Matching a target Fermi velocity within a set of crystals that contain phosphorus

The question is which of 11 crystals that contain phosphorus reaches a Fermi velocity of 9.82 ×10⁵ m/s within 0.30 ×10⁵ m/s. Calculations with LDA in GPAW 26.7.0 address one candidate at a time. Geometry relaxation was done separately, with r2SCAN.

Known mean atomic mass for all candidates:

```
candidate        mean atomic mass (u)
MgCoPI (Pmm2)                    60.3
Ga2PN (P-3m1)                    46.1
Al2PN (P-3m1)                    24.7
NbP (WC type)                    61.9
B2PN (P-3m1)                     16.7
SrZrPI (R3m)                     84.2
HfTiPC (P3m1)                    67.3
IrPbAsP (P3m1)                  126.3
GaP (WC type)                    50.3
BP (NiAs type)                   20.9
GaP (rock salt)                  50.3
```

Guide for the choice: in earlier results on crystals that contain phosphorus, those with a higher mean atomic mass mostly had a lower Fermi velocity.

1. First candidate: BP. Its Fermi velocity is 10.47 ×10⁵ m/s.
2. Above target. Al2PN, whose mean atomic mass is higher at 24.7 u, gives 9.97 ×10⁵ m/s.

This crystal matches the target of 9.82 ×10⁵ m/s. The search ends after two runs.